## The electron affinity of MgO (rock salt) as a function of thickness of a film with (001) faces

At which thickness of a film with (001) faces does MgO (rock salt) reach an electron affinity of 1.964 eV, within 0.020 eV? We answer this with PBE calculations in ABINIT 10.8.3. Runs can only be done at 4.2, 8.5, 12.7 and 17 Å.

A first run at 12.7 Å returns 1.628 eV. Since the result falls short and a single run cannot show the direction, we probe 8.5 Å. The result is 1.712 eV. That moved toward the target without reaching it. Further on, 4.2 Å gives 1.974 eV. That is close enough to the target of 1.964 eV, and the search stops here.